We searched for the biaxial strain in the (010) plane that gave In5Sn (C2/m) a volume per atom of 25.63 Å³, within 0.02 Å³. The calculations used PBEsol in VASP. The answer had to come from runs at -1.5, -0.75, 0, +0.75 and +1.5 %. Those were the only settings allowed.

At 0 %, the first run gave 25.77 Å³.

We had a value that was too high. The physics was clear: stretching a crystal usually gives it more volume. So −1.5 % came next. Its result was 25.56 Å³.

We drew a straight line through the last two results. It hit the target near −1.00 %. We ran the closest setting, −0.75 %, and got 25.62 Å³.

This lay within the tolerance of the target, so we stopped.